Candidates are taken from 10 crystals that contain hafnium and calculated one by one with CP2K at the rev-vdW-DF2 level, until one has an effective electron mass within 0.03 mₑ of 0.27 mₑ. Crystal structures were relaxed with r2SCAN before these calculations.

Table: band gap per candidate, from earlier calculations.

| candidate | structure | band gap (eV) |
|---|---|---|
| BaHfS3 | Pnma | 1.25 |
| HfZnAl2N4 | Pm | 2.50 |
| Zr2HfTiO8 | I-42m | 3.42 |
| Hf2GeSnO8 | Cmmm | 1.95 |
| HfSi3O8 | P2/m | 1.80 |
| CaHfO3 | cubic perovskite | 3.74 |
| Ba2ZrHfO6 | Fm-3m | 3.32 |
| Hf3N2O3 | Cmcm | 3.44 |
| Zr2HfTiO8 | C222 | 2.91 |
| Ba4Zr3HfS12 | P-1 | 1.04 |

Trend used for selection, valid for crystals that contain hafnium: a larger band gap usually goes with a larger effective electron mass, according to earlier results. For HfZnAl2N4, the first candidate, the calculation gives 0.33 mₑ. This is too high, so a crystal with a smaller band gap is next: Hf2GeSnO8, with 1.95 eV. It gives 0.34 mₑ. With Hf2GeSnO8, the search moved away from the target, showing that band gap is not all that counts. Since the value is above the target, HfSi3O8 is chosen for its smaller band gap (1.80 eV). Result: 0.79 mₑ. The result for HfSi3O8 moved away from the target, contrary to the rule of thumb. Band gap is therefore not the only factor. Since the value is above the target, BaHfS3 is chosen for its smaller band gap (1.25 eV). Result: 0.28 mₑ. Search complete: this crystal meets 0.27 mₑ.